Which pressure gives KBr (rock salt) a band gap of 4.413 eV? A deviation of up to 0.020 eV is accepted. The band gap is calculated with PBEsol+D3(BJ) in PySCF. The structures were relaxed beforehand with r2SCAN. Only 0, 1, 2 and 4 GPa are open to calculation.

We start at 0 GPa and get 4.172 eV. The value from the first run is too low. That run used an extreme setting, so every remaining setting lies on one side. We try 1 GPa next and get 4.305 eV. By a linear estimate, the target lies at about 1.8 GPa. The closest available setting is 2 GPa, and it gives 4.420 eV. This is within the tolerance. The search ends.